Goal: a formation energy of -0.54 eV/atom, within 0.02 eV/atom, among 8 crystals of space group P6_3/mmc. The formation energy comes from OFR2 calculations in VASP 6.6.1, one candidate at a time.

Below, the candidates are listed with their mean nearest-neighbour distance, taken from earlier calculations.

```
candidate	mean nearest-neighbour distance (Å)
Ti2InN	2.31
MgWN2	2.13
MgVN2	2.06
Hf2InN	2.44
Hf2TlC	2.47
AlAgO2	1.96
Nb2Al3Ni	2.56
Zr2InN	2.47
```

For crystals of space group P6_3/mmc, those whose mean nearest-neighbour distance is larger have mostly had a formation energy that is higher as well, according to earlier results. That guides which candidate comes next. First candidate: Zr2InN, with a formation energy of -1.25 eV/atom. Since the value is too low, a larger mean nearest-neighbour distance is needed. Nb2Al3Ni has 2.56 Å and gives -0.55 eV/atom. The search is complete after two runs, since this crystal is the one that was looked for.